Target: volume per atom of NbMo (Cmmm) equal to 16.29 Å³, tolerance 0.02 Å³. Variable: biaxial strain in the (001) plane. Method: PBE. Program: GPAW. Runs are available only at the following settings: -3, -2, -1 and 0 %.

Starting at 0 %, the result is 16.75 Å³.

The current result is too high. It is known that stretching a crystal usually gives it more volume. Accordingly, -1 % is chosen next. Result: 16.58 Å³.

The last two results, joined by a straight line, put the target near -2.7 %. The run is made at -3 %, the closest available setting, and gives 16.28 Å³.

This meets the target: at -3 % the value is 16.28 Å³. The search used three runs.